Here we want to know what biaxial strain in the (0001) plane brings the strain normal to the plane of SiC (P3m1) to 2.10 %, within a tolerance of 0.20 %. Each step is a calculation with CHGNet 0.3.0+D3(BJ) using the chgnet package. For this question, the allowed settings are -2.4, -1.2, +1.2 and +2.4 %. A run at any other setting is not possible.

The first calculation, at -1.2 %, gives 1.38 %.

So far the value is too low. Since a crystal that is stretched in a plane usually gets thinner across it, the next setting should lie on the side this points to, so we try -2.4 %. It gives 1.97 %.

Here the result matches the target of 2.10 % within the tolerance, and the search ends.